The task is to find which of 14 crystals that contain iodine has a volume per atom of 25.0 Å³, within 1.0 Å³. The volume per atom is calculated for one candidate at a time with SevenNet-0 in SevenNet.

For all candidates the mean atomic mass is available in advance:

| candidate | structure | mean atomic mass (u) |
|---|---|---|
| Fe2SeI2O | P4mm | 76.74 |
| FeI3O9 | P6_3 | 44.66 |
| CsPbI3 | cubic perovskite | 144.16 |
| Cs3SnPb2I9 | P-3m1 | 138.26 |
| KIF2 | R-3m | 51.00 |
| Na6IBrO2 | P4/mmm | 37.67 |
| CsRbSiI5Br | Imm2 | 106.76 |
| PdPtBiI | P3m1 | 159.34 |
| Rb2HfI6 | Fm-3m | 123.43 |
| Cs2IF | R-3m | 102.93 |
| Rb2HfI2Cl4 | I4/mmm | 82.78 |
| NaIF2 | R-3m | 46.97 |
| Bi2IBrO2 | Pmn2_1 | 109.46 |
| MgZnIN | R3m | 57.65 |

The selection uses a trend from earlier results for crystals that contain iodine: where the mean atomic mass is higher, the volume per atom is mostly larger.

1. The first candidate is Rb2HfI2Cl4. Its volume per atom comes out as 37.4 Å³.
2. The result exceeds the target. The next candidate has a lower mean atomic mass: NaIF2 (46.97 u), which gives 22.6 Å³.
3. Fitting a straight line to the last two points, the target corresponds to a mean atomic mass near 52.78 u. KIF2, at 51.00 u, is the nearest candidate left and yields 24.3 Å³.

This crystal is the one sought, and the search ends.